## Finding the biaxial strain in the (001) plane at which CdO (rock salt) reaches a set volume per atom

Using LAK in VASP, runs at several settings of biaxial strain in the (001) plane are made until the volume per atom of CdO (rock salt) lies within 0.02 Å³ of 13.96 Å³. At settings other than -1.6, -0.8, 0, +0.8 and +1.6 %, no runs are possible.

A first calculation at 0 % yields 13.74 Å³. The value so far is too low. Since stretching a crystal usually gives it more volume, the next setting is +0.8 %, which gives 13.84 Å³.

By a linear estimate from the last two runs, the target lies near +1.76 %. The closest setting available, +1.6 %, gives 13.95 Å³. That result is close enough to the target of 13.96 Å³, and the search stops after three runs.